Using r2SCAN calculations in the unnamed plane-wave code, one crystal at a time, we look among 14 platinum-doped crystals for a maximum gap near the Fermi level of 2.18 eV, within 0.09 eV.

For each candidate, the distance to the site's neighbours has been calculated before, and we gather these values in the table below.

```
candidate,crystal structure,defect,mean distance to neighbours (Å)
Hf3N4,I-43d,"Pt-doped, cell of 28 atoms",2.3494
CuSbS2,Pnma,"Pt-doped, cell of 32 atoms",2.4833
Cu2O,Pn-3m,"Pt-doped, cell of 24 atoms",2.0332
SiO2,P4_2/mnm,"Pt-doped, cell of 48 atoms",1.9431
Ge3N4,P6_3/m,"Pt-doped, cell of 28 atoms",2.0144
MgSe,zinc blende,"Pt-doped, cell of 54 atoms",2.5370
GaN,wurtzite,"Pt-doped, cell of 36 atoms",2.1099
SrTiO3,I4/mcm,"Pt-doped, cell of 40 atoms",1.9912
VAg3Te4,P-43m,"Pt-doped, cell of 32 atoms",2.5989
ZrO2,P4_2/nmc,"Pt-doped, cell of 48 atoms",2.0105
CuPN2,I-42d,"Pt-doped, cell of 32 atoms",2.1867
ZnO,wurtzite,"Pt-doped, cell of 36 atoms",2.1701
ZnSnP2,I-42d,"Pt-doped, cell of 40 atoms",2.3185
PbTiO3,P4mm,"Pt-doped, cell of 30 atoms",1.9966
```

Earlier results for platinum-doped crystals show that distance to the site's neighbours and maximum gap near the Fermi level mostly move in opposite directions, so that a larger distance to the site's neighbours tends to go with a smaller value of maximum gap near the Fermi level. We use this to guide the choice among the candidates.

The search opens with Pt-doped GaN, whose maximum gap near the Fermi level is 0.84 eV. This is too low, so we turn to a crystal with a smaller distance to the site's neighbours: Pt-doped SiO2, whose distance to the site's neighbours is 1.9431 Å. It gives 3.48 eV. A straight line through the last two results puts the target at a distance to the site's neighbours of about 2.0252 Å. Of the candidates left, Pt-doped Cu2O comes nearest with 2.0332 Å, and it gives 0.53 eV. From a linear estimate through the last two results, the target should lie at a distance to the site's neighbours near 1.9828 Å. Of the candidates still open, Pt-doped SrTiO3 at 1.9912 Å is nearest. It gives 2.14 eV. The result meets the condition, so this is the crystal sought, found after four runs.